The band gap of crystals that contain germanium and how to select by it

Which of 14 crystals that contain germanium has a band gap of 1.878 eV, to within 0.090 eV? We calculate the band gap for one candidate at a time, using rSCAN in VASP. The crystal structures used here had been relaxed beforehand with another method, PBE. We begin with the mean atomic mass, already known for each candidate and collected in the table.

| candidate | mean atomic mass (u) |
|---|---|
| GeSnTeS (Cm) | 87.8 |
| Ge3Sn2Te5 (C2/m) | 109.3 |
| SiGeSnN4 (Pm) | 39.4 |
| Si5Ge2 (Imma) | 40.8 |
| Pt4Si3Ge (Pm) | 117.2 |
| TaSi2Ge2C (P3m1) | 65.7 |
| GeSn3O8 (Pmmm) | 46.4 |
| Ni3PdSi2Ge2 (Pm) | 60.5 |
| FeNiGe2 (Pmc2_1) | 64.9 |
| SiGeO4 (F-43m) | 27.5 |
| Ni2Pt2Si3Ge (Pm) | 83.1 |
| Cd2SiGeO6 (R3) | 42.2 |
| Si2GeC3 (Imm2) | 27.5 |
| GeSn3O8 (Cmmm) | 46.4 |

Earlier results for crystals that contain germanium show that mean atomic mass and band gap mostly move in opposite directions, so that a higher mean atomic mass tends to go with a smaller value of band gap. We use this to guide the choice among the candidates.

1. Beginning with SiGeO4, we find 4.822 eV.
2. The value lies above the target, so the next candidate should have a higher mean atomic mass. We take GeSnTeS, with 87.8 u, and obtain 0.568 eV.
3. The straight line through the two latest results meets the target at a mean atomic mass of about 69.2 u. Among the remaining crystals TaSi2Ge2C, with 65.7 u, is closest, and its result is 0.000 eV.
4. Contrary to our rule of thumb, TaSi2Ge2C takes us further from the target. Clearly the mean atomic mass does not decide everything, and the search goes on. Since the result is too low, we choose SiGeSnN4, whose mean atomic mass of 39.4 u is lower. The calculation gives 1.928 eV.

With this result the search ends, since the crystal matches the target of 1.878 eV.